Finding the biaxial strain in the (001) plane that gives ZnIn2O4 (spinel) the wanted in-plane stress

Calculations with PBE in VASP were used to determine the biaxial strain in the (001) plane for which ZnIn2O4 (spinel) reaches an in-plane stress of 0.8 GPa, within 0.2 GPa. The available runs are restricted to -1, -0.5, +0.5 and +1 %, and intermediate settings were not computed.

A first calculation at -1 % yields -1.9 GPa. The value so far is too low, and since more stretching needs more tensile stress, the next run moved to +0.5 %, which gave 0.9 GPa. The result falls within the tolerance, so no further runs are needed. In total the search took two runs. Interpolated between the calculated points, the value would be exactly 0.8 GPa at around +0.446 %.